I want the biaxial strain in the (100) plane at which the density of CrFeSiGe (P2_1) reaches 7.303 g/cm³, within 0.007 g/cm³. I calculate it with PBEsol in VASP. I have no settings other than -0.5, 0, +0.5 and +1 % to work with.

Starting point 0 %. Result: 7.255 g/cm³.

So far the result is too low. I know that stretching a crystal usually lowers its density. That points to -0.5 %, and there I got 7.303 g/cm³.

This is close enough to 7.303 g/cm³. The search ends after two runs.